### Which of the crystals that contain zinc has the desired band gap

Among 12 crystals that contain zinc, the task is to identify a crystal whose band gap equals 1.688 eV within 0.200 eV. Each candidate in turn is calculated with SCAN in VASP 6.6.1. Structural relaxation had been carried out with PBEsol before the properties were calculated.

Each candidate's mean atomic mass is known from the outset and is listed below.

| candidate | mean atomic mass (u) |
|---|---|
| Zn2TeSe (Pmn2_1) | 84 |
| ZnPbSeS (P4/mmm) | 96 |
| ZnPbTe2 (I4/mcm) | 132 |
| Zn2Al3GaO8 (Cm) | 29 |
| Cs2ZnS2O6 (R-3m) | 45 |
| V2ZnCdO7 (C2) | 36 |
| LaMnZn2 (P4/mmm) | 81 |
| Mn2ZnAl (P4/mmm) | 51 |
| Zn5TeSe2S2 (I-4m2) | 68 |
| MgZn7Te8 (Pm) | 94 |
| Mg2ZnO3 (P-3m1) | 27 |
| Na4ZnCdS4 (I222) | 40 |

The choice was guided by a trend seen in earlier results for crystals that contain zinc, namely that a higher mean atomic mass mostly comes with a smaller band gap. For ZnPbTe2, the first candidate, the band gap is 0.000 eV. As this is below the target, the next candidate is ZnPbSeS, whose mean atomic mass of 96 u is lower. Its calculation yields 0.000 eV. This is too low, so a crystal with a lower mean atomic mass is tried next: Zn5TeSe2S2, whose mean atomic mass is 68 u. It gives 1.618 eV. The result agrees with the target of 1.688 eV within the tolerance, and the search among the crystals ends here.